### Target lattice parameter a of La2WS6 (R-3): scan over pressure

The question was at which pressure the lattice parameter a of La2WS6 (R-3) would come to 6.791 Å, with a tolerance of 0.008 Å. Calculations with optB88-vdW in CP2K 2026.2 were used to answer it. Runs could be carried out only at 0, 1.5, 3 and 4.5 GPa.

The first run, at 0 GPa, gave 6.843 Å. So far the value had been too high. It is established that pressure usually shortens the lattice parameters, so 3 GPa was chosen for the next run, and it gave 6.739 Å. A linear estimate from the last two runs put the target at about 1.5 GPa, so we ran at 1.5 GPa, the closest setting available. It gave 6.788 Å. The value fell within the tolerance around the target of 6.791 Å, which ended the search.

The following table records every run, in the sequence in which it was done.

| pressure (GPa) | a (Å) |
|---|---|
| 0 | 6.843 |
| 3 | 6.739 |
| 1.5 | 6.788 |